Among 14 crystals that contain aluminium, one with an elastic constant C12 of 50.4 GPa, within 5.0 GPa, is sought. Candidates are calculated one at a time with SevenNet-l3i5 in SevenNet 0.13.0.

Earlier calculations provide the volume per atom of every candidate, listed below.

| candidate | structure | volume per atom (Å³) |
|---|---|---|
| SrZnAlSi2 | P3m1 | 22.8 |
| Al3NiPtRu | P4mm | 13.5 |
| LaYAl2O6 | P4/mmm | 10.7 |
| AlGa2P3 | P3m1 | 20.8 |
| Al2GaInSe6 | R3 | 22.9 |
| AlNi | CsCl type | 12.0 |
| LaAl2Ga2 | P-3m1 | 23.2 |
| Y2TiAlO6 | P4/mmm | 11.0 |
| Al3Mo | I4/mmm | 15.2 |
| Hf3Ta3Al6C10 | P-3m1 | 11.6 |
| Al2Hg3S6 | R3 | 25.5 |
| Al2NiRu | P4/mmm | 13.1 |
| ScAlO3 | R3c | 10.0 |
| AlAgAu | R3m | 17.3 |

The choice is guided by earlier results for crystals that contain aluminium: where the volume per atom is larger, the elastic constant C12 is mostly lower.

Starting with Al2NiRu gives 140.7 GPa. Too high. Next is AlGa2P3, whose volume per atom is larger at 20.8 Å³, giving 51.1 GPa. With the result inside the tolerance of the target, this crystal is the one sought. The search took two runs.